**YH2F (P4/mmm): the pressure that gives a chosen density**

The density of YH2F (P4/mmm) should reach 2.44 g/cm³ within 0.01 g/cm³. The pressure is varied to find the point. Method: vdW-DF-C09, program: SIESTA. Calculations can be done for 0, 1.5, 3 and 6 GPa and for no other settings.

The search starts at 0 GPa, which gives 2.36 g/cm³. The value so far is too low. It is known that pressure raises the density. So the next setting is 3 GPa. It gives 2.51 g/cm³. A straight line through the last two runs reaches the target at about 1.6 GPa. The nearest available setting is 1.5 GPa. It gives 2.44 g/cm³. This is close enough. The search is complete after three runs.